**Mean nearest-neighbour distance of MgGeN2 (P3m1) versus biaxial strain in the (0001) plane: search for a target value**

The mean nearest-neighbour distance of MgGeN2 (P3m1) should reach 1.8682 Å, within 0.0010 Å. The biaxial strain in the (0001) plane needed for this is found by PBEsol calculations in VASP 6.6.1. Calculations are available only at -2, -1, 0, +1 and +2 %.

We start at 0 % and obtain 1.8752 Å.

The current value is too high, and stretching a crystal usually moves its atoms apart. The search therefore moves to -2 %, which yields 1.8604 Å.

By linear estimate from the last two runs, the target lies at about -0.9 %. The run at -1 %, the nearest setting available, gives 1.8678 Å.

With the target of 1.8682 Å met within tolerance, no further run is needed. The search took three runs.